# Finding the pressure that gives AlCuAg2 (P4/mmm) a set Fermi velocity

We calculate the Fermi velocity of AlCuAg2 (P4/mmm) with PBEsol in GPAW at several values of the pressure until it equals 11.039 ×10⁵ m/s within 0.010 ×10⁵ m/s. Only the settings 0, 4, 8 and 16 GPa are available for runs.

At 0 GPa: 10.982 ×10⁵ m/s. Since the first run, at an end setting, already gave a value that is too low, only one side is left. Next: 8 GPa, giving 11.091 ×10⁵ m/s. The last two runs, joined by a straight line, point to about 4.2 GPa. At 4 GPa, the closest available, the result is 11.041 ×10⁵ m/s. This matches 11.039 ×10⁵ m/s within the tolerance. The search ends after three runs.

The table lists every run above in order of execution.

| pressure (GPa) | mean Fermi velocity (×10⁵ m/s) |
|---|---|
| 0 | 10.982 |
| 8 | 11.091 |
| 4 | 11.041 |